Which of 9 crystals of three elements has a minimum direct gap of 0.598 eV, within 0.070 eV? The minimum direct gap was calculated for one candidate at a time with AM05 in VASP. The crystal structures used here had previously been relaxed with r2SCAN.

The following table gives the previously known mean atomic mass for every candidate.

| candidate | structure | mean atomic mass (u) |
|---|---|---|
| InCu7O4 | C2/m | 52 |
| La3Au3As4 | I-43d | 131 |
| AlIn5P6 | Cm | 66 |
| Sr4Nb2O9 | P-3m1 | 45 |
| Si4Ge5Sn | I-4 | 59 |
| TaIrO4 | P2_1/c | 73 |
| TaSbO5 | I4mm | 55 |
| K3SbS4 | I-43m | 46 |
| AlInO3 | R-3c | 38 |

Among crystals of three elements, a higher mean atomic mass has in earlier results mostly gone together with a smaller minimum direct gap, and the search makes use of this. Starting with AlIn5P6, the result is 0.919 eV. The value lies above the target. TaIrO4, whose mean atomic mass is higher at 73 u, is therefore calculated next and gives 0.768 eV. The next candidate is La3Au3As4, selected for its higher mean atomic mass of 131 u, since the previous value was too high. Its result is 0.559 eV. This is the crystal that was looked for, and the search concludes after three runs.